Target strain normal to the plane of Al2AsP (P3m1) reached through the biaxial strain in the (11-20) plane

The aim is a strain normal to the plane of −0.738 % for Al2AsP (P3m1), within 0.200 %. The biaxial strain in the (11-20) plane required is searched for with PET-OMat-S+D3(BJ) in UPET. Calculations are available for -2.4, -1.2, +1.2 and +2.4 % only.

At +2.4 %, the first run yields −1.376 %. So far the value is too low. +1.2 % is tried next, since a crystal that is stretched in a plane usually gets thinner across it. It gives −0.740 %. This is within the tolerance, and the search is ended.